TiO2 (P4_2/mnm): finding the share of Ti replaced by Si that gives the wanted mean nearest-neighbour distance

At which share of Ti replaced by Si does the mean nearest-neighbour distance of TiO2 (P4_2/mnm) reach 1.772 Å, within 0.008 Å? I answered this with PBEsol calculations in VASP 6.6.1. The only settings available for runs are 0, 25, 50, 75 and 100 %.

I started at 50 %, which gives 1.792 Å. The result is too high. I made a second run at 25 % to find the direction, and it gives 1.854 Å. This went the wrong way, and the next run is at 100 % instead, with 1.768 Å. That is close enough to 1.772 Å, so I ended the search here.